# A target elastic constant C11 among crystals that contain niobium

The aim of this search is to find which of 12 crystals that contain niobium has an elastic constant C11 of 170.3 GPa, within 10.0 GPa. The elastic constant C11 is calculated with PET-MAD-S 1.6 in UPET 0.3.1 for one candidate at a time. The following table collects the mean nearest-neighbour distance of every candidate, taken from earlier calculations.

| candidate | mean nearest-neighbour distance (Å) |
|---|---|
| Li2NbBiO6 (R3) | 1.96 |
| TaNbTe8 (P422) | 2.90 |
| NbVCO (P3m1) | 2.12 |
| HfNbC2 (P4/mmm) | 2.27 |
| TaNbGe2 (P-6m2) | 2.55 |
| TiNbAl5W (P4/mmm) | 2.75 |
| Ta5NbN6 (P-62m) | 2.08 |
| ZrTaNb2N4 (P-6m2) | 2.21 |
| TaNbSi2 (R-3m) | 2.55 |
| NbPtMo2 (P4/mmm) | 2.71 |
| Hf2NbC2N (I4mm) | 2.25 |
| Nb4C3N (Pm-3m) | 2.24 |

Earlier results for crystals that contain niobium indicate that a larger mean nearest-neighbour distance mostly goes together with a lower elastic constant C11. The choice of candidates was based on this. The search begins with NbVCO, for which the calculation gives 403.5 GPa. As this is above the target, the next candidate is TaNbGe2, whose mean nearest-neighbour distance of 2.55 Å is larger. Its calculation yields 164.2 GPa. This crystal therefore meets the target of 170.3 GPa, and no further candidates need to be examined.